Using AM05 in SIESTA 5.4.2, we look for the strain along [110] under uniaxial stress at which MgSiP2 (I-42d) reaches a band gap of 1.24 eV, allowing 0.01 eV either way. The available settings are -2, -1, 0, +1 and +2 %, and no others can be run.

Our first run is at −2 %, with a result of 1.32 eV. With the first run at one end of the range and its value too high, the remaining choices all lie on one side. Running 0 % gives 1.24 eV. The target of 1.24 eV is met within the tolerance, and the search ends here.